## Identification of a crystal with a specified ionisation energy among films with (11-20) faces

A crystal with an ionisation energy of 5.1 eV, within a tolerance of 0.1 eV, is sought among 8 films with (11-20) faces. Calculations are performed one crystal at a time, with PBEsol in VASP. The table below lists the band gap of the candidates, as determined in earlier calculations.

| candidate | crystal structure | film | band gap (eV) |
|---|---|---|---|
| CaHfO2F2(11-20) | R3m | 5.5 Å | 4.591 |
| GaIn3P4(11-20) | R3m | 6.1 Å | 0.514 |
| Li2IBr(11-20) | – | 8 Å, I at the surface | 4.543 |
| ZnCdO2(11-20) | P3m1 | 8.4 Å | 0.750 |
| SrCa4S5(11-20) | R-3m | 6.1 Å | 1.444 |
| Zn2AsI(11-20) | P3m1 | 4.2 Å | 2.655 |
| Na4HgP2(11-20) | R-3m | 7.5 Å | 0.472 |
| GaBSbN(11-20) | P3m1 | 3.4 Å | 1.432 |

Earlier results for films with (11-20) faces show that those with a larger band gap mostly have a higher ionisation energy. This is used to guide the choice of candidates.

The search begins with Na4HgP2(11-20), giving 3.5 eV. As the last result is too low, Zn2AsI(11-20), with a larger band gap (2.655 eV), was calculated next and gave 5.7 eV. To bring the value down, the search moved to a smaller band gap: SrCa4S5(11-20), with 1.444 eV, gave 4.0 eV. The search was ended without a match. On the basis of the results so far and the rule that guided the search, the wanted crystal is expected to have a band gap between 1.444 eV and 2.655 eV, but none of the untried candidates falls in that range. The closest result was obtained for Zn2AsI(11-20), at 5.7 eV.